The question is which uniaxial strain along z gives W (bcc) a shortest interatomic distance of 2.719 Å, within 0.002 Å. It is answered by calculations with PBEsol, carried out in the unnamed plane-wave code. Calculations are available only at the following settings: -2.5, -1.5, -1, 0, +0.5 and +2.5 %.

A first calculation at 0 % gives 2.732 Å.

Because stretching a crystal usually moves its atoms apart, a value that is too high points the search towards -1.5 %, where the result is 2.718 Å.

At -1.5 %, with 2.718 Å, the target of 2.719 Å is met after two runs.

By interpolation, the value would be exactly 2.719 Å at about -1.393 %.